# Uniaxial stress of Na4LiBr5 (I4/mmm) as a function of strain along [001] under uniaxial stress

We look for the strain along [001] under uniaxial stress that brings the uniaxial stress of Na4LiBr5 (I4/mmm) to -0.470 GPa. A deviation of 0.040 GPa is allowed. The method is PET-MAD-S 1.6, in UPET. The available settings are -1, -0.5, +0.5 and +1 %, and no others.

First run: +0.5 %. Result: 0.230 GPa.
The result is too high. Recall that more stretching needs more tensile stress. We therefore try -1 % and get -0.450 GPa.
The result is close enough to -0.470 GPa. The search ends after two runs.